Using VASP with PBE, we search for the biaxial strain in the (001) plane giving RbAlO2 (Pna2_1) a minimum direct gap of 3.775 eV, within 0.010 eV. Runs can only be done at -3, -2, -1 and 0 %.

At 0 %, the first result is 3.740 eV. Starting from an extreme setting left just one direction open once the first value proved too low. Next in line is −2 %, which yields 3.850 eV.

The linear estimate from the last two runs is about −0.6 %. At −1 %, the nearest setting available, the result is 3.769 eV. The target of 3.775 eV is thus met within the tolerance after three runs.

Below is every run from this study, in chronological order.

\begin{tabular}{lr}
\hline
strain (\%) & minimum direct gap (eV) \\
\hline
0 & 3.740 \\
-2 & 3.850 \\
-1 & 3.769 \\
\hline
\end{tabular}